### Finding the pressure at which GeSnTeS (P4/mmm) reaches a set volume per atom

For GeSnTeS (P4/mmm), the pressure is sought that brings the volume per atom to 25.58 Å³, within 0.07 Å³, using PBE calculations in ABINIT 10.8.3. No setting other than 0, 1, 2 and 3 GPa can be run.

The first run, at 0 GPa, gives 26.53 Å³.
The current value is too high, and pressure lowers the volume per atom. This points to 1 GPa as the next setting. It gives 26.01 Å³.
Drawing a straight line through the last two points puts the target near 1.8 GPa. At 2 GPa, the nearest available setting, the value is 25.54 Å³.
That result meets the target of 25.58 Å³ within the tolerance. The search stops after three runs.